# Locating a prescribed volume per atom within crystals that contain lanthanum

The task is to find a crystal with a volume per atom of 20.337 Å³, within 0.600 Å³, among 12 crystals that contain lanthanum. Each candidate is calculated separately with PET-MAD-S 1.6 in UPET.

The following table gives the known mean atomic mass of each candidate.

| candidate | structure | mean atomic mass (u) |
|---|---|---|
| LaAgSO | I-4m2 | 73.7 |
| LaAu3 | P6_3/mmc | 182.5 |
| LaTaO4 | Cmc2_1 | 64.0 |
| LaPd3Se4 | Pm-3n | 96.8 |
| LaZn2 | Imma | 89.9 |
| LaTiAl4 | P6/mmm | 49.1 |
| KLaTi2O6 | P4/mmm | 37.0 |
| NaLaSe2 | R-3m | 80.0 |
| NaLaZn2Ag2 | Cm | 84.7 |
| LaSO | Cmce | 62.3 |
| La2CuAgSb4 | P-4m2 | 117.0 |
| Cs2LiLaCl6 | P4/mmm | 62.4 |

The choice is guided by a trend seen in earlier results for crystals that contain lanthanum. In these, the volume per atom is mostly larger where the mean atomic mass is higher.

The first candidate is LaSO. Its volume per atom comes out as 19.393 Å³. The result falls short of the target. We therefore turn to LaAgSO, whose mean atomic mass of 73.7 u is higher. Its value is 20.277 Å³. This meets the target of 20.337 Å³ within the tolerance. The crystal sought has been found after two runs.